At what biaxial strain in the (100) plane does the volume per atom of ZrNbO4 (P-4m2) come to 11.48 Å³? A result within 0.01 Å³ is accepted, and each run is made with PET-OMat-S in UPET. Only a limited set of settings is available for the calculations, namely 0, +0.5, +1 and +1.5 %.

The first run, at 0 %, gives 11.28 Å³. The next setting is fixed by the observation that stretching a crystal usually gives it more volume. As the present value is too low, the run is made at +1 %. It gives 11.41 Å³. Drawing a straight line through the two most recent results places the target at about +1.54 %. The calculation is carried out at +1.5 %, the setting closest to this, giving 11.48 Å³. The required value, 11.48 Å³, is reproduced within the tolerance, and the search is concluded.